Exercise: a search through crystals of space group Imm2 for a chosen band gap

Using PW91 in Quantum ESPRESSO, we look for a crystal with a band gap of 1.198 eV, within 0.050 eV, among 8 crystals of space group Imm2. The candidates are calculated one by one. All calculations start from structures relaxed beforehand with r2SCAN. Each candidate comes with a known mean atomic mass, shown in this table.

| candidate | mean atomic mass (u) |
|---|---|
| YScAlN3 | 33.81 |
| YAlInN3 | 45.45 |
| Si2Ge3Sn | 65.46 |
| ScAlInN3 | 38.13 |
| AlW2Mo | 122.65 |
| AlWMo2 | 100.68 |
| YScInN3 | 48.45 |
| YScGaN3 | 40.93 |

Among crystals of space group Imm2, earlier results show the band gap mostly falling as the mean atomic mass rises: a higher mean atomic mass usually means a smaller band gap. This guides the search. The first candidate is AlWMo2, and its band gap comes out as 0.000 eV. Since we are below the target, we move to a lower mean atomic mass and try YAlInN3, with a mean atomic mass of 45.45 u. This gives 1.335 eV. A linear estimate gives a mean atomic mass of about 51.12 u for the target. The nearest remaining candidate is YScInN3 (48.45 u), which gives 1.206 eV. That is close enough to the target of 1.198 eV, so the search ends with this crystal after three runs.